Using Tersoff in LAMMPS, we look for the pressure that brings the lattice parameter a of SiC (zinc blende) to 4.315 Å, with a tolerance of 0.003 Å. The available settings are limited to 0, 2.5, 5, 7.5 and 10 GPa.

The first calculation is done at 0 GPa. It comes out at 4.359 Å. Our current value is too high, and pressure usually shortens the lattice parameters. The search therefore moves to 5 GPa, which gives 4.328 Å.

A linear estimate from the last two runs points to about 7.1 GPa. The nearest setting we can use is 7.5 GPa, and it gives 4.314 Å. The result falls within the tolerance, so the search is finished after three runs.